**Which strain along [0001] under uniaxial stress gives Lu (hcp) the wanted density of states near the Fermi level**

The goal is the strain along [0001] under uniaxial stress at which Lu (hcp) has a density of states near the Fermi level of 1.69 states/eV per atom, to within 0.01 states/eV per atom. Runs use PBE+SOC in VASP. The geometries used here were relaxed with PBEsol in a separate step. The calculations can be run at -2, -1, 0, +1 and +2 % and at no other settings.

The search begins at 0 %, with a result of 1.61 states/eV per atom. The result lies below the target. To find the direction, a second run at -2 % follows, giving 1.52 states/eV per atom. The last two runs, joined by a straight line, point to about +1.8 %. The closest setting we can use is +2 %, giving 1.69 states/eV per atom. That is close enough to the target of 1.69 states/eV per atom, and no further runs are needed.